**Search over pressure for a chosen c-axis Drude plasma energy in Os (hcp)**

The c-axis Drude plasma energy of Os (hcp) is to be brought to 9.558 eV (tolerance 0.006 eV) by varying the pressure. Each run uses PBEsol in the unnamed plane-wave code. Settings that can be run are limited to 0, 1.5, 3, 4.5 and 6 GPa.

Initial setting 0 GPa. Result: 9.496 eV. The starting setting was the end of the available range, and its value was too low. The search can move in one direction only. Next: 1.5 GPa, giving 9.527 eV. Straight-line estimate: 3.0 GPa. Next run at the nearest available setting, 3 GPa. Result 9.556 eV. That meets the target 9.558 eV within tolerance. Search stopped after three runs.

Runs, in chronological order:

| pressure (GPa) | c-axis Drude plasma energy (eV) |
|---|---|
| 0 | 9.496 |
| 1.5 | 9.527 |
| 3 | 9.556 |